**Setting the band gap of Si (diamond) with the thickness of a hydrogen-capped film with (001) faces: a worked example**

Our task concerns Si (diamond). We look for the thickness of a hydrogen-capped film with (001) faces at which its band gap is 1.01 eV, within 0.05 eV. The calculations use r2SCAN and run in VASP. Keep in mind how the structures were prepared. They were relaxed earlier with PBEsol. Keep in mind that only a few settings are available. They are 5.4, 10.9, 16.3 and 21.8 Å.

First we try 16.3 Å. We obtain 1.12 eV. We are too high. A single run cannot show the right direction. The second run, at 21.8 Å, gives 1.00 eV. We have hit the target within the tolerance. The search is over.